**The density of KY2AgO4 (C2/m) as a function of biaxial strain in the (010) plane**

The aim is to find the biaxial strain in the (010) plane that brings the density of KY2AgO4 (C2/m) to 5.50 g/cm³, to within 0.01 g/cm³. Calculations use PBEsol in VASP. Only the settings -2.4, -1.6, -0.8 and 0 % are available for runs.

First, at -2.4 %: 5.62 g/cm³. It is known that stretching a crystal usually lowers its density. As the current value is too high, the search moves to -0.8 % and obtains 5.50 g/cm³. The target of 5.50 g/cm³ is thus met within the tolerance after two runs.